To find the biaxial strain in the (100) plane that brings the mean nearest-neighbour distance of Y2Al2SiGe (C2/m) to 2.8231 Å (within 0.0040 Å), a series of PBE calculations was run in the unnamed code. Only the following settings can be checked: -1.5, 0, +1.5 and +3 %.

A first calculation at -1.5 % returns 2.7356 Å. Current result: too low. It is known that stretching a crystal usually moves its atoms apart. That points to +1.5 %, which gives 2.8009 Å. The next setting comes from a straight line through the last two runs, which hits the target at roughly +2.5 %. Nearest available is +3 %, with 2.8215 Å. That is within tolerance of the target, so the search stops here.